Searching films with (100) faces for a given ionisation energy

Which of these 9 films with (100) faces has an ionisation energy of 5.414 eV? We accept anything within 0.040 eV and check candidates one by one with PBEsol+D3 calculations in SIESTA. Before any of this, the structures had already been relaxed with PBEsol.

The table below lists the band gap for each candidate, taken from earlier calculations.

| candidate | crystal structure | film | band gap (eV) |
|---|---|---|---|
| ZnGeN2(100) | Pna2_1 | 13.6 Å | 1.18 |
| AlB2N3(100) | I-4m2 | 5.4 Å | 1.92 |
| Cd5Te3Se2(100) | I-4m2 | 9.0 Å | 1.43 |
| AlGaInSb3(100) | Imm2 | 4.4 Å | 1.02 |
| Ga2AsP(100) | P-4m2 | 13.7 Å | 0.75 |
| NaLiAl2Se4(100) | C222_1 | 9.1 Å | 1.19 |
| ZnCd2SeS2(100) | I-4m2 | 6.1 Å | 1.78 |
| GaInO3(100) | C2/m | 12.7 Å | 1.73 |
| AlGaAg2As2I2(100) | C2 | 15.3 Å | 0.57 |

To choose the next candidate, we lean on earlier results for films with (100) faces, which show that those with a larger band gap mostly have a higher ionisation energy.

The first candidate is Ga2AsP(100), which gives 4.938 eV.

This is below the target. The next crystal is AlGaInSb3(100), whose band gap of 1.02 eV is larger. It gives 4.764 eV.

AlGaInSb3(100) doesn't follow the rule of thumb, since its result lies further from the target. So there is more to it than the band gap. With the value below the target, Cd5Te3Se2(100) is tried next for its larger band gap of 1.43 eV. The result is 5.412 eV.

So this crystal is the one we wanted, and we are done.